### Matching a target defect formation energy within a set of point defects in crystals that contain scandium

This section searches 14 point defects in crystals that contain scandium for a defect formation energy of 4.08 eV within 0.30 eV. Each candidate is calculated in turn with PET-OMat-S in UPET.

Previous calculations already determine the outward shift of the neighbours for every candidate, which the table summarises.

```
candidate      crystal structure                                            defect  mean outward shift of neighbours (Å)
ScAl2GaO6                     R3                      Sc vacancy, cell of 39 atoms                                  0.16
Y3Sc5N8                     Pmm2         N vacancy (site 1 of 6), cell of 31 atoms                                  0.07
ScAl2BiO6                     R3        Al vacancy (site 2 of 2), cell of 39 atoms                                  0.18
Y3ScAl4In4N12               P3m1  Y-on-In antisite (site 1 of 2), cell of 24 atoms                                  0.03
Y2ScAlN4                    R-3m                       Y vacancy, cell of 31 atoms                                  0.12
YSc2InN4                   I-4m2                      In vacancy, cell of 31 atoms                                  0.11
ScRuB                      P-62m                      Sc vacancy, cell of 26 atoms                                 −0.07
Sc5Al3N8                    C2/m        Sc vacancy (site 2 of 3), cell of 31 atoms                                  0.12
ScNiSb              half-Heusler               Sc-on-Ni antisite, cell of 24 atoms                                  0.13
Sc2InN3                     Immm                      Sc vacancy, cell of 29 atoms                                  0.17
Sc2Al2InN5                  R-3m                      Al vacancy, cell of 39 atoms                                  0.12
Sc4InN5                     R-3m        Sc vacancy (site 2 of 2), cell of 29 atoms                                  0.17
YSc6InN8                    Cmmm        Sc vacancy (site 2 of 2), cell of 31 atoms                                  0.14
ScFeGe                     P-62m                      Fe vacancy, cell of 26 atoms                                  0.03
```

Among point defects in crystals that contain scandium, a larger outward shift of the neighbours mostly goes with a higher defect formation energy, according to earlier results. The search uses this to pick the next candidate.

We calculate the Y-on-In antisite in Y3ScAl4In4N12 first and obtain −4.04 eV.

We continue with the Sc vacancy in Sc2InN3, whose outward shift of the neighbours is larger at 0.17 Å, because the last result is too low. This yields 8.67 eV.

The result is too high. A smaller outward shift of the neighbours points to the In vacancy in YSc2InN4, with 0.11 Å, and the calculation gives 3.91 eV.

This crystal is the one the search looks for, so it ends here.